The density of Sr2Sb2S3O2 (C2/m) is to reach 4.67 g/cm³, within 0.02 g/cm³, by choice of the biaxial strain in the (001) plane. Runs use PBEsol in the unnamed plane-wave code. Calculations can be run at -2.4, -1.2, 0, +1.2 and +2.4 % only.

First run at 0 %: 4.74 g/cm³.

The current value is too high. It is known that stretching a crystal usually lowers its density. The next setting is therefore +1.2 %, giving 4.66 g/cm³.

This is within the tolerance. The search is complete after two runs.